**Finding the pressure that gives SiO2 (rutile) the basal-plane lattice thermal conductivity at 300 K we want**

Here we're looking for the pressure that gives SiO2 (rutile) a basal-plane lattice thermal conductivity at 300 K of 64.7 W/(m K), within 1.0 W/(m K). The calculations are done with PBEsol in GPAW 26.7.0. Keep in mind that the choices are 0, 2.5, 5 and 7.5 GPa. We can't do a run at any other setting.

Starting at 7.5 GPa, we get 83.8 W/(m K).

Here the first run already used the outermost setting and landed too high. With only one side left to try, we take 5 GPa, and the result is 77.5 W/(m K).

From a straight line through the last two runs, the target should be around -0.1 GPa. We run at 0 GPa, the nearest available setting, and get 64.6 W/(m K).

That's within the tolerance of the target, so we can stop here.